## PtSnSe2S2 (Pm): the pressure required for a specified density

Calculations with PBE+D3(BJ) in VASP 6.6.1 were used to establish the pressure at which PtSnSe2S2 (Pm) attained a density of 7.58 g/cm³, with a tolerance of 0.05 g/cm³. The grid of settings comprised 0, 2, 4 and 8 GPa only.

The search began at 8 GPa, where the value was 7.94 g/cm³.
The value obtained so far was too high. Since pressure raises the density, the next run used 2 GPa, which gave 7.32 g/cm³.
According to a linear estimate based on the last two runs, the target lay at about 4.5 GPa. The next run was therefore made at 4 GPa, giving 7.57 g/cm³.
This was within the tolerance, and the search ended.